The question here is at which shear strain between [11-20] and [1-100] the band gap of Ga4InN5 (R3m) reaches 0.481 eV, within 0.007 eV, and we answer it with PBE calculations in VASP. Runs are only possible at the following settings: 0, +1.5, +3 and +4.5 %.

The search begins at 0 %, where the value is 0.521 eV. Since the extreme setting we began with gave a value that was too high, the search could only proceed in one direction. Running +1.5 % next gave 0.478 eV. With that, the result sits within the tolerance of the target, and the search closes after two runs. Interpolated between the runs, the setting for exactly 0.481 eV comes out at about +1.40 %.